At which biaxial strain in the (001) plane does the mean nearest-neighbour distance of Na4BrCl3 (Pm-3m) come to 2.8275 Å, within 0.0010 Å? This is found out here by a series of calculations with revPBE+D3(BJ), carried out in CP2K. The choice of settings is limited, since a run can be set up only at 0, +1.5, +3 and +4.5 %.

The search is started at 0 %, where 2.8382 Å is obtained. A value that is too high was found at the first setting, which lies at the edge of the available range. All remaining candidates are on one side of it. +1.5 % is therefore chosen, and the result is 2.8282 Å. The result is close enough to the target, 2.8275 Å, and no further runs are needed. In total, two runs were made.